Which of the crystals of space group P4/mmm that contain hydrogen reaches the wanted elastic constant C11

The goal is to find, among 13 crystals of space group P4/mmm that contain hydrogen, one with an elastic constant C11 of 89.2 GPa ± 4.0 GPa. Each candidate is calculated with PET-MAD-S 1.6 in UPET. Earlier calculations give the following values of mean nearest-neighbour distance for the candidates.

```
candidate  mean nearest-neighbour distance (Å)
LiCuH2                                   1.920
CaMgH4                                   2.142
BaSrH4                                   2.597
Rb4HCl3                                  3.202
InH2F                                    1.941
ScH2F                                    1.964
Sr2AsH                                   2.709
YH2F                                     2.137
K2SnPbH6                                 2.356
NaSnHBr2                                 2.675
BaSrLi2H6                                2.090
Sr2BiH                                   2.845
Cs2HBr                                   3.521
```

In earlier results for crystals of space group P4/mmm that contain hydrogen, the elastic constant C11 is mostly lower where the mean nearest-neighbour distance is larger. The search relies on this within these crystals.

The first candidate is NaSnHBr2, with an elastic constant C11 of 68.4 GPa. Below the target, so the search turns to a smaller mean nearest-neighbour distance. BaSrH4, at 2.597 Å, yields 68.7 GPa. Since the value is too low, we choose K2SnPbH6, whose mean nearest-neighbour distance is smaller at 2.356 Å. The result is 66.2 GPa. This runs against the rule of thumb. The result for K2SnPbH6 lies further from the target, so the mean nearest-neighbour distance does not tell the whole story. Since the value is too low, we choose BaSrLi2H6, whose mean nearest-neighbour distance is smaller at 2.090 Å. The result is 87.5 GPa. This crystal matches the target of 89.2 GPa, and the search ends after four runs.